# Finding the pressure that gives Co2NiGe6 (P-3m1) the change in volume per atom we want

Our task is to find the pressure at which Co2NiGe6 (P-3m1) has a change in volume per atom of −1.92 %, within 0.20 %. We shall do this by running LDA calculations in VASP 6.6.1. We are limited to a fixed set of settings here, namely 3, 6, 9 and 12 GPa, so no other values can be chosen.

At 6 GPa, the first run comes out at −3.75 %.

Since the result is too low and one point tells us nothing about the direction, we add a run at 9 GPa. This gives −5.34 %.

A straight line through the last two runs reaches the target at about 2.5 GPa. The nearest setting available is 3 GPa, which gives −1.99 %.

The result is close enough to the target value of −1.92 %, so no further runs are needed.